**The share of Ti replaced by Ge that gives TiO2 (P6_222) a chosen lattice parameter a**

Runs with PBEsol in VASP determine the share of Ti replaced by Ge at which TiO2 (P6_222) has a lattice parameter a of 5.444 Å, within 0.020 Å. Runs are possible at 0, 33.3, 66.7 and 100 % only.

At 66.7 %, the first calculation gives 5.490 Å. This is above the target. One run does not show which way to move, so a second run follows at 100 %. It gives 5.380 Å. Between the neighbouring settings 66.7 % and 100 % the result passes 5.444 Å, yet neither setting reaches the tolerance. The search reports 66.7 % as the closest, with 5.490 Å, and estimates from a straight line that the target lies at about 81 %.